# Exercise: the pressure that gives HfMoCN (P-6) a chosen volume per atom

Find the pressure at which HfMoCN (P-6) has a volume per atom of 11.56 Å³, within 0.03 Å³. The runs use PW91 in SIESTA 5.4.2. Runs are possible only at 0, 4, 8 and 12 GPa.

We begin at 0 GPa and obtain 12.08 Å³. The value is too high. We know that pressure lowers the volume per atom, so 8 GPa is the setting to try, and it yields 11.73 Å³. Drawing a straight line through the last two points puts the target near 11.9 GPa. We run the nearest setting, 12 GPa, and get 11.57 Å³. This lies within the tolerance, so the search ends after three runs.